The aim is to find the pressure at which TaSbO5 (I4mm) has a volume per atom of 15.668 Å³, to within 0.100 Å³. Runs are made with PBEsol in VASP. The available settings are 0, 5, 10 and 20 GPa. Runs at other values are not possible.

At 0 GPa the result is 18.565 Å³. Current value: too high. Because pressure lowers the volume per atom, the search moves toward 10 GPa. Result: 17.162 Å³. A linear estimate through the two latest runs points to about 20.6 GPa. Taking the nearest setting, 20 GPa, we obtain 15.618 Å³. The result falls within the tolerance. No further runs are needed.